Search for a given maximum gap near the Fermi level among point defects in crystals that contain gallium

The search looked for a maximum gap near the Fermi level of 0.374 eV, within 0.040 eV, among 10 point defects in crystals that contain gallium. Each candidate was calculated in turn in the unnamed code at the r2SCAN level.

The following table lists the change in volume per atom of every candidate, as obtained in earlier calculations.

```
candidate   crystal structure                                                defect  change in volume (%)
GaSb              zinc blende                            Sn-doped, cell of 32 atoms                -0.096
Al2Ga2SnO8               C2/m                                              4.17% Cl                 4.798
GaN               zinc blende                            Ag-doped, cell of 32 atoms                 1.978
GaAlSb2                 I-42d                            As-doped, cell of 32 atoms                -1.474
Ga2AsP                     Cm  11.1% Se, −0.75% biaxial strain in the (11-20) plane                 0.689
AlGa5P6                  C222                            Si-doped, cell of 24 atoms                 0.730
Al2GaAs2P                  Cm                                                25% Te                 3.039
AlGaInAs3                  Cm                            Mg-doped, cell of 36 atoms                 0.855
AlGa2P3                  Imm2                            Te-doped, cell of 30 atoms                 2.224
AgGaS2                  I-42d                            In-doped, cell of 32 atoms                 1.709
```

The choice of candidates followed earlier results for point defects in crystals that contain gallium, in which a larger change in volume per atom mostly came with a larger maximum gap near the Fermi level.

1. First, Al2Ga2SnO8 with 4.17% Cl was taken, giving a maximum gap near the Fermi level of 3.247 eV.
2. The result was too high, so a crystal with a smaller change in volume per atom was taken next: Sn-doped GaSb, whose change in volume per atom is -0.096 %. It gave 0.392 eV.

This was the crystal sought, and the search ended after two runs.